## Tuning the density of LaNbPb2O6 (C2/m) by varying the biaxial strain in the (010) plane

In this example, the biaxial strain in the (010) plane is sought at which the density of LaNbPb2O6 (C2/m) reaches 7.70 g/cm³, within 0.01 g/cm³. The question is answered by calculations with MACE-MPA-0 in MACE 0.3.16. For this question, the settings at which runs can be carried out are -0.5, 0, +0.5 and +1 %, and no others.

The search is started at 0 %, where 7.74 g/cm³ is obtained.

The result obtained so far is too high. This can be corrected by using the fact that stretching a crystal usually lowers its density. On that basis +1 % is chosen, giving 7.65 g/cm³.

A linear estimate from the last two runs puts the target at about +0.44 %. Since the nearest setting that can be used is +0.5 %, the next run is made there. It gives 7.70 g/cm³.

The result is close enough to the target, 7.70 g/cm³, and no further runs are needed. In total, three runs were made.